Which share of Zn replaced by Cd gives MgZn2TeSe2 (Cmc2_1) the lattice parameter c we want?

Using LDA in SIESTA 5.4.2, I look for the share of Zn replaced by Cd at which the lattice parameter c of MgZn2TeSe2 (Cmc2_1) equals 6.90 Å, within 0.01 Å. I can only run the calculations at 0, 25, 50, 75 and 100 %, so the answer must be picked from these settings.

My first run, at 0 %, gives 6.75 Å. Too low on the first run, at a setting that cannot be pushed further: so the remaining candidates all lie on one side. The next run uses 25 % and gives 6.82 Å. According to a linear estimate from the last two runs, about 54 % should hit the target. The nearest available choice is 50 %. It yields 6.90 Å. Close enough: the search finishes here, after three runs in total.